Search for a target effective hole mass in a set of crystals that contain germanium

This brief records a search among 11 crystals that contain germanium for an effective hole mass of 0.717 mₑ (tolerance 0.050 mₑ). Each candidate is calculated in turn with VASP at the SCAN level. The table below lists the minimum direct gap of each candidate, taken from previous calculations.

| candidate | minimum direct gap (eV) |
|---|---|
| NaGeNO (R3m) | 0.81 |
| Si2GeSnO8 (Cmmm) | 3.28 |
| Si3GeO8 (C2) | 5.42 |
| Hf4NiPt3Ge4 (R3m) | 1.50 |
| TiNiGe (half-Heusler) | 1.58 |
| Ge3SnTe4 (Cm) | 0.38 |
| Ti4NiPt3Ge4 (R3m) | 1.36 |
| CsGeBr3 (cubic perovskite) | 0.63 |
| CsGeI3 (cubic perovskite) | 0.48 |
| SiGe9 (Imm2) | 0.44 |
| ZrGeSn2Se4S4 (C2) | 1.68 |

For crystals that contain germanium, previous results indicate that the effective hole mass is mostly larger where the minimum direct gap is larger. The choice of candidates is guided accordingly.

The first candidate is Si2GeSnO8, with an effective hole mass of 1.345 mₑ.

The result is too high, so a crystal with a smaller minimum direct gap is taken next: ZrGeSn2Se4S4, with a minimum direct gap of 1.68 eV. It gives 1.219 mₑ.

The value lies above the target. Moving to a smaller minimum direct gap, the next choice is CsGeBr3 (minimum direct gap: 0.63 eV), with the result 0.055 mₑ.

A straight line through the last two results puts the target at a minimum direct gap of about 1.23 eV. Of the remaining candidates, Ti4NiPt3Ge4 comes closest (1.36 eV), and it gives 0.752 mₑ.

This is the crystal that was sought, and the search ends here.